**Determination of the biaxial strain in the (001) plane at which AgHgAsS3 (Cc) attains a specified density**

The aim is a density of 5.904 g/cm³ (tolerance 0.010 g/cm³) for AgHgAsS3 (Cc), to be reached by adjusting the biaxial strain in the (001) plane. All runs are carried out with UPET at the PET-MAD-S 1.6 level. Calculations are available only at the settings -4.5, -3, -1.5 and 0 %.

At 0 %, a value of 5.822 g/cm³ is obtained.

So far the value is too low. It is known that stretching a crystal usually lowers its density, and the search is therefore moved to -1.5 %, where 5.898 g/cm³ results.

Agreement with the target within the tolerance is reached, and the search is closed, two runs having been made.